# PtS (P4_2/mmc): pressure needed for a given bulk modulus

Looking for the pressure that gives PtS (P4_2/mmc) a bulk modulus of 161.96 GPa (within 2.00 GPa). Using PBEsol in Quantum ESPRESSO. The available settings are 0, 2.5, 5, 7.5 and 10 GPa. Nothing in between can be run.

First run at 0 GPa: 150.33 GPa. The value from the first run was too low. That run was already at an end of the available settings. So the search moves to the one side left. Next is 5 GPa, with 172.33 GPa. From a straight line through the last two results: about 2.6 GPa. Nearest setting, 2.5 GPa, gives 161.51 GPa. This is within the tolerance of the target. The search ends.